Calculations with PBE in VASP 6.6.1 are used to determine the biaxial strain in the (10-10) plane at which the mean nearest-neighbour distance of TaVN2 (P-6m2) equals 2.100 Å, within a tolerance of 0.002 Å. Calculations can be carried out only at the following settings: -2.4, -1.2, 0, +1.2 and +2.4 %.

A first calculation is made at 0 %. The result is 2.136 Å. Because the current value is too high and stretching a crystal usually moves its atoms apart, the setting is moved accordingly. The run at −2.4 % gives 2.099 Å. The result falls within the tolerance, and the search stops after two runs. By interpolation, the setting giving exactly 2.100 Å is about −2.34 %.